A wanted longitudinal speed of sound among crystals of three elements

The search covers 13 crystals of three elements. Goal: a longitudinal speed of sound of 4.69 km/s, within 0.10 km/s. Each candidate is run separately with MACE-MPA-0 in MACE 0.3.16.

Earlier calculations give the volume per atom of each candidate:

| candidate | structure | volume per atom (Å³) |
|---|---|---|
| CdSnO3 | Pca2_1 | 12.87 |
| MnCo2Pb | Heusler | 14.50 |
| MnSnSe3 | R3 | 24.85 |
| Li3NbS4 | P-43m | 29.06 |
| NiAg2Sn | Pm | 17.33 |
| Ga2SbAs | P-4m2 | 26.72 |
| InCu6Sn | P4/mmm | 14.42 |
| FeCo2Ni | Cmmm | 11.19 |
| Y5GaN6 | P-6m2 | 16.49 |
| Hf2SeN | Pmm2 | 15.85 |
| InPO4 | Cmmm | 10.30 |
| LiCu7O4 | C2/m | 13.08 |
| Hf5GeN8 | Pm | 15.28 |

In earlier results on crystals of three elements, volumes per atom and longitudinal speeds of sound mostly move in opposite directions: a larger volume per atom, a lower longitudinal speed of sound. That guides the choice. InPO4 comes first, with a longitudinal speed of sound of 7.64 km/s. Too high. A crystal with a larger volume per atom comes next: MnSnSe3, at 24.85 Å³. It gives 3.12 km/s. The last result is below the target, so the search moves to a smaller volume per atom. NiAg2Sn, with 17.33 Å³, gives 3.07 km/s. The rule of thumb fails for NiAg2Sn, whose result drifted from the target. More than volume per atom is at work. To bring the value up, the next candidate has a smaller volume per atom: CdSnO3 (12.87 Å³). It returns 5.45 km/s. A straight line through the last two results puts the target at a volume per atom of about 14.29 Å³. Closest among those left is InCu6Sn (14.42 Å³), which gives 4.29 km/s. To bring the value up, the next candidate has a smaller volume per atom: LiCu7O4 (13.08 Å³). It returns 4.65 km/s. That matches 4.69 km/s within the tolerance, so this is the crystal.